Here's the question. At what biaxial strain in the (10-10) plane does the volume per atom of CdHgTeS (R3m) reach 28.73 Å³, within 0.05 Å³? We answer it with Stillinger-Weber calculations in LAMMPS. The choices are -1.5, -0.75, 0, +0.75 and +1.5 %. Those are the only settings we can run.

First run: 0 %. Result: 28.99 Å³. So far the value is too high. We know that stretching a crystal usually gives it more volume. So the next setting is −0.75 %. It gives 28.75 Å³. This one is within the tolerance. So we are finished. It took two runs.